## Finding the biaxial strain in the (001) plane that gives BeO (P4_2/mnm) the minimum optical phonon frequency we want

We want the biaxial strain in the (001) plane at which the minimum optical phonon frequency of BeO (P4_2/mnm) reaches 196 cm⁻¹, within 1 cm⁻¹, and we find it with PBE calculations in the unnamed plane-wave code. We can only run calculations at -2, -1, 0, +1 and +2 %, so those are the settings we have to work with.

Running first at 0 %, we get 187 cm⁻¹. We're below the target, but with a single run we can't tell which direction helps. So we run at −2 % and get 178 cm⁻¹.

We take a linear estimate through the last two runs: about +2.0 %. The nearest available setting, +2 %, gives 196 cm⁻¹. This one lands close enough to 196 cm⁻¹, inside the tolerance, and the search ends.